Selecting one of the crystals of space group R3c by its elastic constant C33

The aim is to find, among 14 crystals of space group R3c, one with an elastic constant C33 of 189.93 GPa ± 9.00 GPa. Candidates are calculated one by one with MACE-MPA-0 in MACE.

For each candidate, the volume per atom from earlier calculations is shown in the table.

| candidate | volume per atom (Å³) |
|---|---|
| LiTaO3 | 10.87 |
| Ag3AsO3 | 14.70 |
| ZnSiS3 | 17.44 |
| DyGaO3 | 11.69 |
| LuGaO3 | 11.58 |
| ZnSiSe3 | 21.33 |
| AlInS3 | 19.84 |
| LuYO3 | 14.21 |
| GaInSe3 | 24.61 |
| VAgS3 | 18.72 |
| VGaO3 | 10.36 |
| TiIrO3 | 10.61 |
| NaNbO3 | 12.60 |
| CrGaO3 | 10.16 |

The choice is guided by earlier results for crystals of space group R3c. In these, the elastic constant C33 is mostly lower where the volume per atom is larger.

1. A first calculation on VGaO3 gives 239.77 GPa.
2. The value is above the target, so we pick a larger volume per atom. NaNbO3 has 12.60 Å³ and gives 165.96 GPa.
3. Drawing a straight line through the last two results gives a volume per atom near 11.87 Å³. Next is DyGaO3, with 11.69 Å³. It gives 132.39 GPa.
4. DyGaO3 did not follow the expected trend. Its result moved away from the target, so the volume per atom does not explain everything. The search continues. To bring the value up, a crystal with a smaller volume per atom is chosen. This is TiIrO3 (10.61 Å³), which gives 395.51 GPa.
5. Linear estimate: a volume per atom of about 11.45 Å³. Nearest candidate left: LuGaO3, with 11.58 Å³. Result: 189.28 GPa.

That is within the tolerance, so this crystal is the one sought. The search took five runs.